Finding a density match among crystals that contain tantalum

Goal: among 13 crystals that contain tantalum, find one with a density of 14.36 g/cm³, within 0.30 g/cm³. Density is calculated one candidate at a time with HSE06 in the unnamed plane-wave code. Mean atomic mass is already known for all candidates:

```
candidate            structure  mean atomic mass (u)
Ta2O5                     Cmmm                    63
K2TaNbO6                   R3m                    45
Ti3TaCN3                 P-6m2                    47
Ta5NbN6                  P-62m                    90
TaSiC2                   P-4m2                    58
TaAgO3        cubic perovskite                    67
TaN                  NiAs type                    97
Ta2O5                     Pbam                    63
Ba3TiTa2O9               P-3m1                    64
TaPd                    P4/nmm                   144
TaMoSi2Ge2                Amm2                    80
TaWMo2Si4Ge4              Imm2                    80
TiTaSi4                   P2/c                    57
```

For crystals that contain tantalum, a higher mean atomic mass has mostly gone with a higher density in earlier results. That trend steers the selection. First candidate: Ti3TaCN3. Density: 6.83 g/cm³. This lies below the target. A crystal with a higher mean atomic mass is tried next: TaN, at 97 u. The result is 15.42 g/cm³. The last two points, joined by a straight line, reach the target at mean atomic mass ≈ 91 u. Next Ta5NbN6 (90 u): 14.27 g/cm³. Match found after three runs: this is the crystal that was sought.